Determination of the pressure at which CaTi2O5 (Pmmn) attains a target lattice parameter c

The aim was to find the pressure for which the lattice parameter c of CaTi2O5 (Pmmn) equals 4.46 Å to within 0.05 Å. To this end, PBE calculations were run with GPAW 26.7.0. The accessible settings are restricted to 0, 5, 10 and 15 GPa, and no runs are possible at any other value.

The search was started at 5 GPa. The result was 4.72 Å. So far the result is too high. It is known that pressure usually shortens the lattice parameters. Accordingly, 15 GPa is chosen as the next setting, and 4.04 Å is obtained. According to a straight line through the last two runs, the target lies at about 8.8 GPa. The closest setting available, 10 GPa, gave 4.43 Å. This lies within the tolerance, and the search is ended.